**Finding the right elastic constant C11 among crystals that contain aluminium**

Which of 9 crystals that contain aluminium has an elastic constant C11 of 218.64 GPa, to within 7.00 GPa? To find out, the elastic constant C11 is calculated for one candidate at a time with SevenNet-l3i5 in SevenNet 0.13.0.

For each candidate, the formation energy has already been calculated. Those values are as follows.

<table>
<tr><th>candidate</th><th>formation energy (eV/atom)</th></tr>
<tr><td>VAl3N (Pm-3m)</td><td>0.13</td></tr>
<tr><td>Al3Co (Cu3Au type)</td><td>−0.26</td></tr>
<tr><td>AlCuIrRu (P4mm)</td><td>−0.18</td></tr>
<tr><td>Al3NiRh (P3m1)</td><td>−0.78</td></tr>
<tr><td>Al7Co4Rh3 (P3m1)</td><td>−0.20</td></tr>
<tr><td>Al3GaSb2P2 (P-4m2)</td><td>−0.35</td></tr>
<tr><td>Al2GaB3N6 (P3m1)</td><td>−0.78</td></tr>
<tr><td>AlGa3As2P2 (P-4m2)</td><td>−0.44</td></tr>
<tr><td>ScAl5N6 (R3)</td><td>−1.46</td></tr>
</table>

Earlier results for crystals that contain aluminium show that those with a higher formation energy mostly have a lower elastic constant C11, which helps to guide the choice.

1. For AlGa3As2P2, the first crystal calculated, the elastic constant C11 is 123.00 GPa.
2. The last result is too low. Going to a lower formation energy means Al3NiRh, with −0.78 eV/atom, and its result is 214.39 GPa.

The search ends with Al3NiRh, which gives 214.39 GPa and so meets the target, after two runs.